To identify which of 11 crystals of four elements reaches an effective electron mass of 0.540 mₑ within 0.040 mₑ, the effective electron mass is calculated candidate by candidate with mBJ as implemented in VASP. Prior to these calculations, the structures were relaxed with PBE. The band gap of each candidate, known from earlier calculations, is listed in the following table.

| candidate | band gap (eV) |
|---|---|
| Ba2HgB2O6 (R-3m) | 3.21 |
| AlGaBN3 (P3m1) | 4.08 |
| AlGa4InN6 (P3m1) | 1.95 |
| Sr3Zr2HfO9 (P4/mmm) | 4.36 |
| Be2GaN2Cl (P-6m2) | 1.87 |
| Ca4SnPbO8 (P2/m) | 3.06 |
| SiGeSn2O8 (Pmmm) | 2.52 |
| Y2C2N4O (C2/c) | 4.43 |
| SnPbTeS (R3m) | 0.67 |
| Zr2HfSiO8 (Cmm2) | 3.78 |
| CdSnSeS (Pmm2) | 1.10 |

Earlier results for crystals of four elements show that those with a larger band gap mostly have a larger effective electron mass. This trend was used to guide the choice of candidates.

The search is begun with Y2C2N4O, giving 1.792 mₑ.

The value is too high, and SnPbTeS, having a smaller band gap of 0.67 eV, is therefore examined. It gives 0.180 mₑ.

A straight-line estimate through the latest two results gives a band gap of about 1.51 eV. Of the candidates not yet calculated, Be2GaN2Cl lies nearest, at 1.87 eV, and yields 0.791 mₑ.

Linear estimation based on the previous two results points to a band gap of about 1.38 eV. Accordingly, CdSnSeS, with 1.10 eV, is calculated next, giving 0.539 mₑ.

This crystal is therefore the one that was sought, and the search was concluded after four runs.